Target: a band gap of 3.67 eV for Sr2ZrHfO6 (P4/mcc), within 0.01 eV. Parameter: biaxial strain in the (001) plane. Method: PBE in SIESTA. Calculations are available only at the following settings: -0.75, 0, +0.75 and +1.5 %.

A first calculation at 0 % yields 3.75 eV. The value is too high, and the direction of change is not yet known, so a second run is made at +0.75 %, giving 3.71 eV. The linear estimate is +1.50 %. The next run is therefore at +1.5 %, and it gives 3.67 eV. The deviation from the target is within the tolerance, which ends the search.